# Share of Te replaced by Se required for a target Poisson's ratio in Li3TlTe3 (Pm-3m)

The question considered is which share of Te replaced by Se brings the Poisson's ratio of Li3TlTe3 (Pm-3m) to 0.2933, with a tolerance of 0.0010. It is answered by PET-MAD-S 1.6 calculations in UPET. Calculations are available only at the following settings: 0, 33.3, 66.7 and 100 %.

The search begins at 66.7 %, where the result is 0.2742.

The result lies below the target. To establish the direction, a second calculation is performed at 100 %, which yields 0.2659.

The last step moved away from the target, so the next run is made on the other side, at 33.3 %. It gives 0.2858.

From the last two points, a linear estimate puts the target at roughly 8 %. The nearest setting is 0 %, where the result is 0.2938.

This value lies within the tolerance of the target, and the search stops after four runs.

The table below summarises the runs described above, listed in the sequence in which they were made.

| share replaced (%) | Poisson's ratio |
|---|---|
| 66.7 | 0.2742 |
| 100 | 0.2659 |
| 33.3 | 0.2858 |
| 0 | 0.2938 |